The aim here is to find the pressure at which the volume per atom of Sc2Ni2SnTe (R3m) reaches 17.76 Å³, within 0.07 Å³. The calculations use PET-OMat-S in UPET. Only the settings 0, 3, 6 and 9 GPa were available for the calculations.

The first run, at 0 GPa, gives 19.22 Å³. The value so far is too high. Since pressure lowers the volume per atom, the next setting should lie on the side that corrects this, so we try 3 GPa, which gives 18.65 Å³. The straight line through the last two points meets the target at roughly 7.7 GPa. At 9 GPa, the closest available setting, the result is 17.75 Å³. That is close enough to the target of 17.76 Å³, and the search stops after three runs.